## Worked problem: a target effective hole mass among crystals of space group Cmcm

The task is to find, among 8 crystals of space group Cmcm, one with an effective hole mass of 2.078 mₑ within 0.070 mₑ. Each candidate is calculated in turn with PBE in CP2K 2026.2. All structures come from an earlier relaxation with PBEsol, a different method.

Given data: the band gap of every candidate, taken from earlier calculations.

| candidate | band gap (eV) |
|---|---|
| RbY2CuS4 | 0.91 |
| RbKHgO2 | 2.22 |
| Y2TlCuS4 | 0.75 |
| Y3NbO7 | 2.86 |
| LaY2NbO7 | 3.01 |
| Li2SO4 | 6.26 |
| La3NbO7 | 2.86 |
| Li2SeO4 | 3.54 |

Earlier results for crystals of space group Cmcm show that those with a larger band gap mostly have a larger effective hole mass. This guides the choice of the next candidate. For Li2SO4, the first candidate, the calculation gives 2.290 mₑ. Since the value is too high, the search moves to a smaller band gap. The choice is Li2SeO4 (3.54 eV), which gives 2.353 mₑ. With Li2SeO4, the result moved away from the target, which the rule of thumb did not predict. Band gap is not everything, and the search continues. Since the value is too high, the search moves to a smaller band gap. The choice is Y3NbO7 (2.86 eV), which gives 2.051 mₑ. This is the crystal that was looked for, so the search ends here.